**Searching among crystals that contain zirconium for a chosen Young's modulus**

A Young's modulus of 209.92 GPa, within 6.00 GPa, is the target. The 10 candidates are crystals that contain zirconium, and each is calculated individually with PET-OMat-S in UPET 0.3.1.

For each candidate, the mean nearest-neighbour distance is available from earlier calculations. The table that follows gives these values.

```
candidate              mean nearest-neighbour distance (Å)
ZrNiPt2Si4 (Pm)                                      2.439
ZrGaAu (half-Heusler)                                2.730
Zr2CoNi2RuSi4 (C222)                                 2.397
ZrTa (CsCl type)                                     2.981
Zr2HfSi3N8 (P1)                                      1.810
Zr5C2N3 (P-6m2)                                      2.338
ZrTi2TaSi8 (C222)                                    2.577
Zr7HfS4 (Cm)                                         2.655
ZrHfC (Pmn2_1)                                       2.293
CaZrPt4 (F-43m)                                      2.837
```

Earlier results for crystals that contain zirconium show that those with a larger mean nearest-neighbour distance mostly have a lower Young's modulus. This guides the choice of candidates.

The first candidate is ZrHfC. Its Young's modulus comes out as 235.48 GPa. Since the result is too high, Zr2CoNi2RuSi4 is chosen next for its larger mean nearest-neighbour distance of 2.397 Å. It yields 207.11 GPa. This crystal is therefore the one that was sought.